### Searching among crystals that contain germanium for a wanted minimum direct gap

I tried to identify which of 13 crystals that contain germanium has a minimum direct gap matching 2.3 eV within 0.1 eV. For this I ran PBE calculations in GPAW 26.7.0, one candidate at a time. For each candidate, the volume per atom is known from earlier calculations, as shown in the following table.

```
candidate             volume per atom (Å³)
Ge2Sb2S5 (Cm)                         25.0
Zr2HfGeO8 (Cm)                        13.6
SiGe2 (C2/m)                          22.7
RbNaGeAs2 (Ima2)                      33.1
NaGe3P3 (Pmc2_1)                      23.5
Si3Ge2SnN8 (C2)                       11.3
Si5Ge6Pb (C2)                         23.5
TiGe2SnO6 (Amm2)                      13.3
Si9Ge5 (C2)                           21.6
Mg2Ge (antifluorite)                  22.1
RbKAl2Ge2O8 (P3)                      16.4
GePb3TeSe3 (Cm)                       30.7
Rb2GeS3 (C2/m)                        32.3
```

I chose the next candidate based on earlier results for crystals that contain germanium, where a larger volume per atom usually comes with a smaller minimum direct gap.

My first calculation was for Si9Ge5, with a result of 0.9 eV.

Since the result was below the target, I moved to a smaller volume per atom and tried TiGe2SnO6 (13.3 Å³), which gave 1.9 eV.

To bring the result up, I went to Si3Ge2SnN8, which has a smaller volume per atom (11.3 Å³). Its result was 2.2 eV.

That meets the target of 2.3 eV within the tolerance, so this is the crystal I wanted, found after three runs.